# A target formation energy among crystals of space group I-42m

This section searches 11 crystals of space group I-42m for a formation energy of −2.90 eV/atom within 0.10 eV/atom. Each candidate is calculated in turn with PBE in VASP 6.6.1.

We start from the known mean atomic mass of the candidates, listed below.

| candidate | mean atomic mass (u) |
|---|---|
| Zn8Fe3Cu2 | 62.9 |
| Cs6ZnCdBr10 | 98.6 |
| NaLaZr2O6 | 44.0 |
| NaLaTi2O6 | 35.4 |
| BaIn2Co4Ge4 | 81.2 |
| NaLaHf2O6 | 61.5 |
| BaSn2PbO6 | 67.8 |
| SrZr2PbO6 | 57.3 |
| LuYSc2O6 | 45.0 |
| Rb3NbSe4 | 83.1 |
| Fe2CuSb | 74.2 |

The choice follows a trend from earlier results for crystals of space group I-42m: where the mean atomic mass is higher, the formation energy is mostly higher as well.

For the first candidate, NaLaTi2O6, the calculation yields −3.05 eV/atom. The value falls short of the target, so we move to NaLaZr2O6, whose mean atomic mass of 44.0 u is higher. It gives −3.19 eV/atom. The rule of thumb fails for NaLaZr2O6, whose result moves away from the target. Other factors besides the mean atomic mass play a part. Since the result is too low, the next candidate has a higher mean atomic mass. We choose SrZr2PbO6 (57.3 u) and obtain −2.90 eV/atom. The value lies within the tolerance, so this is the crystal in question and no further candidates need checking.